Which of 9 crystals of space group P312 has a minimum direct gap of 1.472 eV, within 0.040 eV? To find out, I calculated the minimum direct gap of the candidates one at a time with PBE in VASP.

For each candidate, the mean nearest-neighbour distance has been calculated previously and is given in the following table.

\begin{tabular}{lr}
\hline
candidate & mean nearest-neighbour distance (Å) \\
\hline
CaMoGeO6 & 1.98 \\
SrGeTeO6 & 2.01 \\
LiNiBrO6 & 1.87 \\
BaMoGeO6 & 2.02 \\
KAuSeO6 & 1.96 \\
LiPtClO6 & 1.84 \\
SrMoGeO6 & 2.00 \\
TaPbAsO6 & 1.97 \\
BaNbAsO6 & 1.99 \\
\hline
\end{tabular}

The search was guided by a trend seen in earlier results for crystals of space group P312, namely that a larger mean nearest-neighbour distance mostly comes with a larger minimum direct gap.

For BaMoGeO6, the first candidate, the result was 1.665 eV.

That is too high, so I took a crystal with a smaller mean nearest-neighbour distance next: SrMoGeO6, with a mean nearest-neighbour distance of 2.00 Å. It gave 1.972 eV.

Against the rule of thumb, SrMoGeO6 took the value away from the target, which shows that the mean nearest-neighbour distance is not all that counts. The search continued from there. As the value was too high, I moved to KAuSeO6, whose mean nearest-neighbour distance of 1.96 Å is smaller. It gave 1.468 eV.

This crystal is therefore the one sought, found after three runs.